The aim was to find which of 15 crystals of two elements had a density of 6.5 g/cm³, within 0.3 g/cm³. The density was calculated with PBE in the unnamed code, one candidate at a time.

The known values of mean atomic mass for the candidates were:

```
candidate   structure  mean atomic mass (u)
AlPd4           P-3m1                 90.53
Cu4Sn3           Cmcm                 87.19
Zr5F            P-6m2                 79.19
Sb2S           P6/mmm                 91.86
Si3Pb        P6_3/mmc                 72.86
Al7Co8           Immm                 44.02
TaOs          WC type                185.59
CaO         rock salt                 28.04
BP             P6_422                 20.89
KEu3       Cu3Au type                123.74
MoH3           P6_322                 24.74
TiCo        CsCl type                 53.40
TiAl3            P4mm                 32.20
Li3H       Cu3Au type                  5.46
Mg3W       Cu3Au type                 64.19
```

Since earlier results for crystals of two elements had mostly paired a higher mean atomic mass with a higher density, this relation was used to pick the next candidate. TaOs was calculated first and gave 19.0 g/cm³. A result that high called for a lower mean atomic mass. The next candidate, Al7Co8, with a mean atomic mass of 44.02 u, gave 6.1 g/cm³. A linear estimate from the last two results placed the target near a mean atomic mass of 48.41 u. The closest remaining candidate was TiCo, at 53.40 u, which gave 6.7 g/cm³. This was the crystal that had been looked for, and the search ended.